Search for the biaxial strain in its plane that gives HfTaSe2S2 (single layer) a target density of states near the Fermi level

At which biaxial strain in its plane does the density of states near the Fermi level of HfTaSe2S2 (single layer) come to 0.400 states/eV per atom, within 0.008 states/eV per atom? Calculations with r2SCAN, run in GPAW 26.7.0, are used to answer this. Runs are restricted to the settings 0, +1.2, +2.4 and +4.8 %.

First, 0 % is tried, giving 0.339 states/eV per atom. An extreme setting was used first and produced a result below the target. Only one side of the range is left to search. +2.4 % gave 0.405 states/eV per atom. The target is reached within the tolerance, and the search is stopped.